Adjustment of pressure to set the maximum zone-centre phonon frequency without LO shift of Cd3Te2Se (P3m1)

For Cd3Te2Se (P3m1), the pressure is adjusted until the calculated maximum zone-centre phonon frequency without LO shift lies within 1.00 cm⁻¹ of 215.21 cm⁻¹. All runs use LDA in VASP. The set of permitted settings is restricted to 0, 1.5, 3, 4.5 and 6 GPa.

At 1.5 GPa the calculation yields 195.14 cm⁻¹. This is too low. A single run does not show the direction of change, so a second run is made at 0 GPa, giving 187.27 cm⁻¹.

A straight line through the two most recent runs puts the target at roughly 5.3 GPa. The next run uses 6 GPa, the closest possible setting, and yields 214.99 cm⁻¹. The tolerance is met, and no further runs are needed. The search took three runs.

The table gives every run in order of execution.

| pressure (GPa) | max. phonon at Γ, no LO shift (cm⁻¹) |
|---|---|
| 1.5 | 195.14 |
| 0 | 187.27 |
| 6 | 214.99 |